## Setting the band gap of GaP (wurtzite) through the strain along [1-100] under uniaxial stress

Here is the question. At which strain along [1-100] under uniaxial stress does the band gap of GaP (wurtzite) reach 2.15 eV, within 0.01 eV? We answer it with TASK calculations in GPAW. Before these calculations, the crystal structures had been relaxed. The method for that was PBEsol. The catch is that runs exist for 0, +0.5, +1 and +1.5 % and for nothing in between.

First try: 0 %. That gives 2.33 eV.

With the extreme setting yielding an excessive value in the first run, the remaining candidates all lie on a single side. The subsequent calculation at +1 % returns 2.21 eV.

A linear estimate from the last two points puts the target near +1.50 %. We run at +1.5 %, the closest available setting. That gives 2.15 eV.

That result falls inside the tolerance. The search ends here, with three runs in total.